Among 12 crystals of space group P4/mmm that contain palladium, a crystal with an elastic constant C11 of 249.3 GPa, within 8.0 GPa, is sought. Candidates are calculated one after another with PET-OMat-S, using UPET.

The following table gives, for each candidate, the formation energy taken from earlier calculations.

| candidate | formation energy (eV/atom) |
|---|---|
| In4AuPd | -0.34 |
| FeNi6Pd | -0.03 |
| Zn2NiPd | -0.39 |
| FeCo2Pd | 0.02 |
| Fe5Pd4Pt | -0.10 |
| Y2CdPdSn4 | -0.56 |
| FePdPt2 | -0.19 |
| In4NiPd | -0.26 |
| Al4PdIr | -0.57 |
| CoNi2Pd | 0.02 |
| Hg2Pd | -0.14 |
| Fe2PdPt | -0.15 |

For crystals of space group P4/mmm that contain palladium, the elastic constant C11 is mostly higher where the formation energy is higher, according to earlier results. This relation informs the selection.

The first candidate is Hg2Pd, with a calculated elastic constant C11 of 98.1 GPa.

To bring the result up, a candidate with a higher formation energy is needed. The next calculation is for CoNi2Pd, with a formation energy of 0.02 eV/atom, and gives 333.6 GPa.

Joining the last two results by a straight line places the target near a formation energy of -0.04 eV/atom. Among the candidates left, FeNi6Pd (-0.03 eV/atom) is the closest, and its calculation yields 254.4 GPa.

With this result inside the tolerance, the search identifies this crystal as the one sought.